At what thickness of a film with (11-20) faces does TaNbC2 (P-6m2) reach a mean nearest-neighbour distance of 2.150 Å, within 0.003 Å? I addressed this with a series of PBEsol calculations in GPAW. Calculations can be carried out only at the following settings: 4.5, 6.1, 7.6 and 9.1 Å.

I began at 7.6 Å and obtained 2.130 Å.
With the result below the target and no direction yet known, I tried 4.5 Å next, which gave 2.096 Å.
The last step moved the wrong way, so I next tried 9.1 Å, on the other side, which gave 2.152 Å.
With this value inside the tolerance, I stopped the search after three runs in total.